Adjusting the share of P replaced by As to set the lattice parameter c of GaAlP2 (P-4m2)

Using SevenNet-0 in SevenNet, we look for the share of P replaced by As that gives GaAlP2 (P-4m2) a lattice parameter c of 5.6510 Å, within 0.0100 Å. For this question the available settings are 0, 25, 50, 75 and 100 %, and the answer must be drawn from among them.

At 100 %, the starting point, the result is 5.7387 Å. The first run used a setting at one end of the available range, and its value came out too high. Only the settings on one side of it therefore remain, and the next is 50 %, which gives 5.6097 Å. A linear estimate from the last two runs places the target near 66 %. We take the nearest available setting, 75 %, and obtain 5.6738 Å. No available setting reaches 5.6510 Å within the tolerance. The target lies between the results for the neighbouring settings 50 % and 75 %, but neither result is close enough. The closer of the two is 75 %, with 5.6738 Å. A straight line between the two results reaches the target at about 66 %.